**Finding the biaxial strain in the (111) plane at which BeSe (zinc blende) reaches a set band gap**

Target for BeSe (zinc blende): a band gap of 4.084 eV, within 0.020 eV. I vary the biaxial strain in the (111) plane and calculate each setting with GLLB-SC in GPAW. I did not relax the structures with the method used for these numbers. They were relaxed with HSE06 first. Runs are possible at -3, -2, -1 and 0 % only, so I have to work with those points.

The first setting I try is 0 %. Result: 4.199 eV. My first run was at one end of the range of settings, and its value came out too high. That leaves only settings on one side, so I ran −1 % next. It gives 4.077 eV. Close enough to 4.084 eV. I stop the search after two runs.